# Tuning the mean nearest-neighbour distance of NaLi2Bi3S6 (C2/m) by biaxial strain in the (010) plane

This search looks for the biaxial strain in the (010) plane at which the mean nearest-neighbour distance of NaLi2Bi3S6 (C2/m) hits 2.7747 Å to within 0.0008 Å, using r2SCAN as implemented in the unnamed plane-wave code. The setup allows runs at -1.5, 0, +1.5 and +3 % and at nothing in between.

A first calculation at 0 % yields 2.7685 Å. The current result is too low. It helps to recall that stretching a crystal usually moves its atoms apart. Following that, we moved to +1.5 %, with a result of 2.7722 Å. A linear estimate from the last two runs points to about +2.5 %. We run at the closest available setting, +3 %, and get 2.7742 Å. This is close enough to the target of 2.7747 Å, and the search stops after three runs.